## Finding the pressure that gives Li3P (P6_3/mmc) a target lattice parameter c

We determine the pressure at which the lattice parameter c of Li3P (P6_3/mmc) reaches 7.570 Å within 0.030 Å, using r2SCAN calculations in GPAW. Within this study, simulations are restricted to 0, 3, 9 and 12 GPa.

Initially, at 3 GPa, the value is 7.404 Å. Because pressure usually shortens the lattice parameters, a result that is too low points to 0 GPa as the next setting. This run gives 7.584 Å. This lies within the tolerance of the target, so the search ends after two runs.